**Finding the strain along [001] under uniaxial stress that gives AlAs (zinc blende) a chosen mean nearest-neighbour distance**

This part searches for a value of the strain along [001] under uniaxial stress that brings the mean nearest-neighbour distance of AlAs (zinc blende) to 2.460 Å. Results within 0.001 Å count as a match. The method is PBEsol, and the program is VASP 6.6.1. We were limited to runs at 0, +1.5, +3 and +4.5 %.

The search begins at +4.5 %. Here the result is 2.475 Å. So far the result is too high. Since stretching a crystal usually moves its atoms apart, the next setting should be +1.5 %. The run with +1.5 % gives 2.464 Å. The last two runs define a straight line. This line reaches the target at roughly +0.4 %. The run at the nearest setting, 0 %, gives 2.460 Å. This result is within the tolerance of the target. The search ends here.